The question is at which pressure the density of MnBi (NiAs type) comes to 10.49 g/cm³ to within 0.04 g/cm³. It is answered by calculations with PBEsol in VASP. The available settings are limited to 0, 1.5, 3, 4.5 and 6 GPa, and each run uses one of these.

Starting at 4.5 GPa, the calculation yields 10.71 g/cm³. The current result is too high. It is known that pressure raises the density, so the search moves to 1.5 GPa, where the value is 10.29 g/cm³.

The last two runs, joined by a straight line, place the target at about 2.9 GPa. At 3 GPa, the nearest setting available, the result is 10.51 g/cm³. With this result inside the tolerance, the search is concluded.